Tuning the lattice parameter c of SiSn (C2/m) by share of Sn replaced by Ge

At which share of Sn replaced by Ge does the lattice parameter c of SiSn (C2/m) come to 14.07 Å, to within 0.05 Å? Calculations with PET-MAD-S 1.6 in UPET are used to find out. Settings other than 0, 25, 50, 75 and 100 % cannot be run.

Run 1 at 50 % gives 13.56 Å. Too low. With a single point the direction is undetermined, so 75 % is tried next and gives 13.32 Å. The previous step led away from the target, so 0 %, on the other side, is tried next. The result is 14.09 Å. This meets the target of 14.07 Å within the tolerance, and the search stops here.